**Thickness of a hydrogen-capped film with (001) faces as a control on the ionisation energy of Ge (diamond)**

We sought the thickness of a hydrogen-capped film with (001) faces at which the ionisation energy of Ge (diamond) reached 4.77 eV to within 0.02 eV, using PBE calculations in PySCF. The geometries used here came from an earlier relaxation with PBEsol. The available runs covered 5.7, 7.1, 8.5 and 10 Å and no other settings.

At 8.5 Å, the first result was 4.87 eV. The result exceeded the target. To find the direction, a second run followed at 5.7 Å, which gave 5.18 eV. The direction was wrong, so we turned to 10 Å on the opposite side. This gave 4.78 eV. It was within the tolerance, so the search stopped there.

For reference, the table gives every run in the order it was made.

| thickness (Å) | ionisation energy (eV) |
|---|---|
| 8.5 | 4.87 |
| 5.7 | 5.18 |
| 10 | 4.78 |